Setting the mean nearest-neighbour distance of Cd7Se2S5 (R3m) through the choice of biaxial strain in the (0001) plane

At which biaxial strain in the (0001) plane does the mean nearest-neighbour distance of Cd7Se2S5 (R3m) come to 2.569 Å, within 0.002 Å? This is determined with PBE in Quantum ESPRESSO 7.5. The accessible settings are limited to -4.5, -3, -1.5 and 0 %.

The calculation at 0 % comes first and gives 2.589 Å.

The value so far is too high. Since stretching a crystal usually moves its atoms apart, the next setting is -1.5 %, which gives 2.580 Å.

From a straight line through the last two results, the target lies at about -3.3 %. We run at -3 %, the nearest setting available, and obtain 2.568 Å.

This lies within tolerance, so the search stops after three runs.